### Which biaxial strain in the (001) plane brings MnAl2O4 (spinel) to the target volume per atom?

At which biaxial strain in the (001) plane does the volume per atom of MnAl2O4 (spinel) come to 9.61 Å³, within 0.01 Å³? We answer this with r2SCAN calculations in VASP. The settings we can compute are limited to -2.4, -1.6, -0.8 and 0 %.

Our first run is at 0 % and gives 9.81 Å³.
With the value too high at this point, the physics helps: stretching a crystal usually gives it more volume. Following that, the next setting is −1.6 %, which gave 9.67 Å³.
Drawing a straight line through the last two results puts the target at about −2.29 %. We run at −2.4 %, the closest setting available, and get 9.61 Å³.
With that, the result is within the tolerance and the search is done.